**Zr5HfN6 (P-6m2): strain normal to the plane as controlled by biaxial strain in the (11-20) plane**

Target: a strain normal to the plane of 1.479 % ± 0.100 % for Zr5HfN6 (P-6m2). The setting varied is biaxial strain in the (11-20) plane, and each run is a PET-OMat-S calculation in UPET 0.3.1. The available settings are limited to -2.4, -1.2, +1.2 and +2.4 %.

The search begins at -1.2 %, which yields 0.751 %. The value so far is too low. Since a crystal that is stretched in a plane usually gets thinner across it, the next run used -2.4 %, which gave 1.477 %. The result falls within the tolerance, which completes the search.